We look among 12 films with (001) faces for an ionisation energy of 6.334 eV, within 0.100 eV. The ionisation energy is computed for a single candidate at a time, using PBEsol in ABINIT.

For each candidate, the band gap comes from earlier calculations. They are listed here.

```json
[
  {"candidate": "Na2Li3F5(001)", "crystal structure": "–", "film": "10 Å, Na at the surface", "band gap (eV)": 5.677},
  {"candidate": "CaO(001)", "crystal structure": "–", "film": "14 Å, Ca at the surface", "band gap (eV)": 3.075},
  {"candidate": "LiF(001)", "crystal structure": "rock salt", "film": "22.0 Å", "band gap (eV)": 6.973},
  {"candidate": "CaS(001)", "crystal structure": "rock salt", "film": "8.5 Å", "band gap (eV)": 2.361},
  {"candidate": "LiGaO2(001)", "crystal structure": "P4_12_12", "film": "9.6 Å", "band gap (eV)": 2.699},
  {"candidate": "BaO(001)", "crystal structure": "rock salt", "film": "14.0 Å", "band gap (eV)": 2.011},
  {"candidate": "BaH2(001)", "crystal structure": "Pnma", "film": "11.6 Å", "band gap (eV)": 2.411},
  {"candidate": "BaTiAg2Se4(001)", "crystal structure": "I222", "film": "12.6 Å", "band gap (eV)": 0.722},
  {"candidate": "CsI(001)", "crystal structure": "–", "film": "8 Å, Cs at the surface", "band gap (eV)": 4.008},
  {"candidate": "KI(001)", "crystal structure": "–", "film": "8 Å, K at the surface", "band gap (eV)": 3.755},
  {"candidate": "SrCa2O3(001)", "crystal structure": "–", "film": "14 Å, Sr at the surface", "band gap (eV)": 1.966},
  {"candidate": "TlI(001)", "crystal structure": "–", "film": "8 Å, Tl at the surface", "band gap (eV)": 2.986}
]
```

A rule of thumb guides the next pick. In earlier results for films with (001) faces, those with a larger band gap mostly have a higher ionisation energy.

We start with CaS(001). The result is 4.838 eV. That is too low. So the next crystal should have a larger band gap. We pick CsI(001), with 4.008 eV. It gives 5.484 eV. Fitting a straight line to the last two results gives a band gap of about 6.175 eV. So Na2Li3F5(001) is next, at 5.677 eV. Its result is 6.344 eV. This is the crystal the search was looking for.